Using PET-OMat-S in UPET, we searched for the biaxial strain in the (100) plane that brings the density of Cu2HgGeS4 (I-42m) to 5.379 g/cm³, with a tolerance of 0.008 g/cm³. Only the settings -2, -1, 0, +1 and +2 % were available for runs, and no values between them have been computed.

We began at -2 % and obtained 5.453 g/cm³. Since stretching a crystal usually lowers its density, and the value found so far was too high, the search shifted to 0 %, where the result was 5.374 g/cm³.

The target of 5.379 g/cm³ is therefore met at 0 %, where the value is 5.374 g/cm³, and two runs were needed to get there. An interpolation between the runs puts the setting for exactly 5.379 g/cm³ at roughly -0.13 %.